**Finding the pressure that gives B4As2PN (Pmm2) the wanted mean nearest-neighbour distance**

Here the target is a mean nearest-neighbour distance of 1.7372 Å for B4As2PN (Pmm2), within 0.0006 Å, and the quantity we vary is the pressure. Calculations are done with GFN1-xTB in tblite. Keep in mind that calculations are available only at 0, 1.5, 3, 4.5 and 6 GPa, so the answer has to be one of these settings.

We start at 6 GPa and obtain 1.7279 Å.

So far the result is too low. Recall that pressure usually brings the atoms closer together. Following that, we try 4.5 GPa next and obtain 1.7306 Å.

Fitting a straight line to the last two results suggests 0.8 GPa. Rounding to the nearest available setting, we run 1.5 GPa and get 1.7369 Å.

This is within the tolerance, so the search stops here.